At which biaxial strain in the (111) plane does RuGe (P2_13) reach a density of 10.322 g/cm³, within 0.030 g/cm³? I worked this out with PBEsol calculations in VASP 6.6.1. Only -2, -1, 0, +1 and +2 % are available as settings for these runs.

The first run, at -2 %, gave 10.469 g/cm³. With the current value too high, and given that stretching a crystal usually lowers its density, the sensible next step was 0 %. It produced 10.200 g/cm³. The last two runs, joined by a straight line, point to roughly -0.9 %. I used -1 %, the closest available, and it gave 10.335 g/cm³. That was close enough, so the search ended after three runs.